This search finds the pressure that brings the Poisson's ratio of BAs (zinc blende) to 0.1996, with a tolerance of 0.0020. All runs were done with PBEsol in Quantum ESPRESSO 7.5. Keep in mind that the calculations are available at 0, 3, 6, 9 and 12 GPa and at no other settings.

The first run, at 0 GPa, gives 0.1515. Starting from an extreme setting, the first result was too low. Settings on that side are exhausted by definition, so we move inward to 6 GPa. The result there is 0.1781. The last two runs suggest, by a straight line, a setting of about 10.8 GPa. At 12 GPa, the closest available, the result is 0.1996. That meets the target within the tolerance, which ends the search after three runs.